Screening crystals that contain gallium for a target band gap

Which of 13 crystals that contain gallium has a band gap of 0.969 eV, within 0.050 eV? The band gap is calculated for one candidate at a time, with r2SCAN+rVV10 in VASP. The crystal structures were relaxed beforehand with another method, r2SCAN. The table below gives the mean atomic mass of each candidate, which is already known.

```
candidate,structure,mean atomic mass (u)
YGa3Te4,I422,101
GaIn2SbAs2,I-4m2,95
GaInAg2O4,P-3m1,58
AlGa3Sb2As2,Pmm2,79
AlGa3Sb3N,Pmm2,77
AlGa4In3As8,Pm,78
GaInAsN,P3m1,68
Al2GaInSb3As,Pm,85
AlGa3As3N,Pmm2,59
AlGa3P3N,Pmm2,43
Al3GaSb3P,Pm,68
GaInS3,C2/m,56
Al2GaAs3,Imm2,58
```

For crystals that contain gallium, earlier results link the mean atomic mass and the band gap. A higher mean atomic mass mostly means a smaller band gap. The choice of candidates follows this rule.

The first candidate is Al3GaSb3P. Its band gap comes out at 0.711 eV. Since the value is too low, we move to a lower mean atomic mass. The candidate is AlGa3As3N (59 u), which gives 0.251 eV. AlGa3As3N does not follow the rule of thumb. Its result lies further from the target, which shows that the mean atomic mass is not all that counts. The search continues. Since the value is too low, we move to a lower mean atomic mass. The candidate is AlGa3P3N (43 u), which gives 0.967 eV. This crystal is the one we looked for. The search ends here.